We looked for a crystal with a shear modulus of 32 GPa, within 2 GPa, among 8 crystals of space group Pm-3m. Each candidate was calculated in turn with PET-OMAD-S in UPET 0.3.1.

Values of the volume per atom, known for each candidate from earlier work, are given in the table below.

```json
[
  {"candidate": "Ti3CdC", "volume per atom (Å³)": 14.68},
  {"candidate": "RbK3Br4", "volume per atom (Å³)": 36.53},
  {"candidate": "Lu3InN", "volume per atom (Å³)": 19.90},
  {"candidate": "Rb3KI4", "volume per atom (Å³)": 47.27},
  {"candidate": "Na4Br3F", "volume per atom (Å³)": 23.62},
  {"candidate": "SnPb3Te4", "volume per atom (Å³)": 32.88},
  {"candidate": "Sr3CaS4", "volume per atom (Å³)": 25.62},
  {"candidate": "SrCa3Se4", "volume per atom (Å³)": 26.48}
]
```

Among crystals of space group Pm-3m, a larger volume per atom had mostly gone with a lower shear modulus in earlier results. The choice of candidates followed this trend.

Starting with Ti3CdC, the calculation gave 94 GPa. Since the result was too high, the search moved to RbK3Br4, a crystal with a larger volume per atom of 36.53 Å³. Its value was 8 GPa. A linear estimate from the last two results placed the target near a volume per atom of 30.43 Å³. The closest remaining candidate was SnPb3Te4, with 32.88 Å³, which gave 21 GPa. A straight line through the two most recent results met the target at a volume per atom of about 29.79 Å³. Since SrCa3Se4 came nearest with 26.48 Å³, it was taken next and gave 31 GPa. The crystal examined last was accordingly the one being looked for.